Our aim was to locate the biaxial strain in the (110) plane at which AgGaS2 (I-42d) has a maximum zone-centre phonon frequency without LO shift of 372.46 cm⁻¹, allowing a deviation of 2.00 cm⁻¹, and we did this through a series of PBEsol calculations in the unnamed code. The calculations could only be carried out at -3, -1.5, 0, +1.5 and +3 %, so the answer has to be read from these settings.

The first run, at 0 %, gave 351.47 cm⁻¹. That was lower than wanted, but one run could not show which way to go, so we probed at +3 % as well and found 334.62 cm⁻¹. A linear estimate from the latest two points places the target at roughly -3.7 %, and the run at the nearest setting, -3 %, returned 371.82 cm⁻¹. That is close enough to the target of 372.46 cm⁻¹, and no further runs were needed.